We searched for the share of B replaced by Al that brought the lattice parameter c of B2AsP (P-4m2) to 4.8237 Å, to within 0.0500 Å, using HISS calculations in the unnamed plane-wave code. Only a fixed set of settings was available for the simulations: 0, 25, 75 and 100 %.

The search began at 75 %, which gave 5.3006 Å.
That was too high, and a single run could not show which way to go, so a second run followed at 0 %. It gave 4.6326 Å.
Drawing a straight line through the two latest results suggested about 21 %. The nearest setting, 25 %, gave 4.8583 Å.
This result fell within the tolerance, so no further runs were needed. In all, the search took three runs.